# Which of the crystals that contain oxygen has the wanted maximum zone-centre phonon frequency without LO shift?

We look for a crystal among 12 crystals that contain oxygen whose maximum zone-centre phonon frequency without LO shift is 438.6 cm⁻¹, within 20.0 cm⁻¹. The maximum zone-centre phonon frequency without LO shift is calculated with LDA, using SIESTA 5.4.2, for one candidate after the other.

We start from the bulk modulus of each candidate, which earlier calculations have already provided:

\begin{tabular}{lrr}
\hline
candidate & structure & bulk modulus (GPa) \\
\hline
NaBiO3 & R3c & 103 \\
Ca4SbPO & I4mm & 61 \\
HfGeO4 & Cmmm & 238 \\
NaTaO3 & cubic perovskite & 223 \\
CdCoO2 & P-4m2 & 131 \\
CuPdO2 & R-3m & 201 \\
InAgO2 & R-3m & 136 \\
CaAg2GeO4 & I-42m & 108 \\
Ca3SnO & Pm-3m & 69 \\
SrTiO3 & I4/mcm & 198 \\
LiTaO3 & R3c & 140 \\
SnSiO4 & Cmmm & 248 \\
\hline
\end{tabular}

The choice of candidate is guided by earlier results for crystals that contain oxygen, in which a higher bulk modulus mostly came with a higher maximum zone-centre phonon frequency without LO shift.

A first calculation for HfGeO4 gives 819.8 cm⁻¹. The value lies above the target. We therefore choose a crystal with a lower bulk modulus, namely CaAg2GeO4 (108 GPa), which gives 704.0 cm⁻¹. Since the result is above the target, we look for a lower bulk modulus. Ca4SbPO, at 61 GPa, gives 427.5 cm⁻¹. With a result this close to 438.6 cm⁻¹, this crystal is the answer, found after three runs.